The aim was a mean nearest-neighbour distance of 2.7457 Å for GeBiSbSe4 (I-4m2), within 0.0040 Å, by varying the pressure. Calculations used PBEsol in VASP 6.6.1. Only 0, 1.5, 3, 4.5 and 6 GPa are available as settings for the runs.

The run at 0 GPa gives 2.7977 Å.

The current result is too high. Because pressure usually brings the atoms closer together, the search moved to 3 GPa, which gave 2.7533 Å.

The target was not yet reached, so we went on to 6 GPa. It gives 2.7135 Å.

Between 3 GPa and 6 GPa the result crosses the target, so the next setting is 4.5 GPa. It gives 2.7326 Å.

No available setting reaches 2.7457 Å within the tolerance. The two neighbouring settings 3 GPa and 4.5 GPa give results on either side of it. Of these, 3 GPa is closer, with 2.7533 Å. Linear interpolation places the target at about 3.6 GPa.